For SrRuO3 (I4/mcm), the pressure was sought at which the mean nearest-neighbour distance equalled 2.0740 Å to within 0.0008 Å. The runs used PBEsol in Quantum ESPRESSO 7.5. Runs were possible only at the following settings: 0, 1.5, 3 and 4.5 GPa.

At 0 GPa, the first run gave 2.0846 Å. At this point the result was too high. It is known that pressure usually brings the atoms closer together. The search therefore moved to 3 GPa, which gave 2.0737 Å. The result lay close enough to the target of 2.0740 Å, so the search stopped here. An interpolation between the runs placed the exact value of 2.0740 Å at about 2.92 GPa.